# On the thickness of a film with (100) faces at which PtRu3 (Imm2) attains a set mean nearest-neighbour distance

For PtRu3 (Imm2), the thickness of a film with (100) faces is varied until the mean nearest-neighbour distance equals 2.53 Å within 0.01 Å. All runs use PBEsol in VASP 6.6.1. Calculations are possible at 4.1, 5.4, 6.8 and 8.1 Å and at no other setting.

First, 6.8 Å is tried, giving 2.57 Å. This is too high. With one run, the direction is not yet known, so a second run is made at 4.1 Å, giving 2.47 Å. A run at 5.4 Å follows, between 4.1 Å and 6.8 Å, whose results enclose the target. It gives 2.53 Å. With this, the target of 2.53 Å is matched within the tolerance. The search ends here.